Finding the biaxial strain in the (001) plane that gives ZrRu (CsCl type) a chosen c-axis Drude plasma energy

Our question: at what biaxial strain in the (001) plane does the c-axis Drude plasma energy of ZrRu (CsCl type) reach 4.75 eV, within 0.02 eV? We answer it with PBEsol calculations in the unnamed plane-wave code. Keep in mind that we cannot pick any setting we like. Runs exist for -3, -1.5, +1.5 and +3 % and nothing else.

The first run is at -1.5 %. It gives 4.94 eV.

Too high. We need a second point to see which way the value moves. At +1.5 % it is 4.86 eV.

We moved toward the target but stopped short. The next run is at +3 %, further on. The result is 4.76 eV.

That is within the tolerance, so the search ends.